At which biaxial strain in the (0001) plane does the effective electron mass of Sc3GaO6 (R3) reach 1.85 mₑ, within 0.01 mₑ? To answer this, we ran PBEsol calculations in SIESTA 5.4.2. For the structures, we relied on a prior relaxation with r2SCAN. We only have calculations at -2, -1, 0, +1 and +2 %, so those are the settings to choose from.

At 0 %, the first result is 1.74 mₑ. The target is higher than that, but one point isn't enough to know which way to go. A run at +1 % gives 1.79 mₑ.

A straight line through the last two runs reaches the target at about +2.2 %. The nearest available setting is +2 %, which gives 1.86 mₑ. This lands within the tolerance around the target of 1.85 mₑ, so no further runs are needed.